Sought is the strain along [0001] under uniaxial stress that brings the mean nearest-neighbour distance of Cd4Te2SeS (P3m1) to 2.6514 Å, to within 0.0010 Å, as calculated with Stillinger-Weber in LAMMPS. Results can be obtained for -2, -1, 0, +1 and +2 %, and for no other settings.

To begin, 0 % is tried, giving 2.6472 Å. Known from physics: stretching a crystal usually moves its atoms apart. With the current value too low, the search moves to +2 % and obtains 2.6600 Å. A straight line through the last two runs reaches the target at about +0.7 %. The nearest available setting is +1 %, which gives 2.6541 Å. Between the neighbouring settings 0 % and +1 % the result passes the target of 2.6514 Å, yet both miss the tolerance. So the search ends without a match. +1 % comes closest with 2.6541 Å, and a straight line between the two points gives about +0.6 % for the target.